## Search among crystals that contain selenium for a target quasiparticle mass enhancement

This section searches 10 crystals that contain selenium for a quasiparticle mass enhancement of 1.26, within 0.02. Each candidate is calculated in turn with PBEsol+DMFT in w2dynamics. These calculations start from structures relaxed with r2SCAN. The calculations assume a paramagnet at 600 K.

For each candidate, the maximum instantaneous d-shell moment is already known from previous calculations. The table collects these values.

| candidate | max. instantaneous moment of a d shell (μB) |
|---|---|
| Nb2Se5 (C2/m) | 1.69 |
| Ba3CaRu2Se9 (P-3m1) | 1.48 |
| Ti5Se2S2 (C2/m) | 1.64 |
| NbSe (NiAs type) | 1.73 |
| Zr2V2SeS7 (Cm) | 1.93 |
| VSe (WC type) | 2.05 |
| NbSe (WC type) | 1.75 |
| TiSe2 (P4_2/mnm) | 1.50 |
| TiSe2 (I4_1/amd) | 1.50 |
| TiSe (WC type) | 1.62 |

The choice of candidates is guided by earlier results. For crystals that contain selenium, those with a larger maximum instantaneous d-shell moment mostly have a larger quasiparticle mass enhancement.

1. Ba3CaRu2Se9 is calculated first. It gives 1.08.
2. This result is too low. A crystal with a larger maximum instantaneous d-shell moment is therefore next. This is Ti5Se2S2, with a maximum instantaneous d-shell moment of 1.64 μB. It gives 1.26.

This is within the tolerance. This crystal is the one sought.